### Number of layers as a route to a target band gap in GaInSeS (P3m1)

This search looks for the number of layers at which the band gap of GaInSeS (P3m1) equals 0.97 eV, to within 0.03 eV. All runs are done with PBE+D3(BJ) in VASP 6.6.1. The available settings are 1, 2, 3 and 4 layers, and no others can be run.

At 4 layers, the first value is 0.85 eV. An end setting was tried first, and the value it gave lies below the target. The remaining candidates are therefore all on one side. 3 layers is next and yields 0.96 eV. That meets the target within the tolerance, so the search finishes with two runs.